Task: find the pressure at which the mean nearest-neighbour distance of LiO (P6_3/mmc) reaches 1.785 Å, within 0.001 Å. Calculations use BLYP+D3(BJ) in SIESTA 5.4.2. Runs are possible at 0, 1.5, 3, 4.5 and 6 GPa only.

First run, at 0 GPa: 1.806 Å.

The last result was too high. The next step follows because pressure usually brings the atoms closer together. It is 3 GPa, which gives 1.791 Å.

A linear estimate puts the target near 4.2 GPa. The run at 4.5 GPa, the nearest available, gives 1.784 Å.

The result is close enough to 1.785 Å. The search ends here, after three runs.

The table gives every run described above, in order of execution.

```
pressure (GPa),mean nearest-neighbour distance (Å)
0,1.806
3,1.791
4.5,1.784
```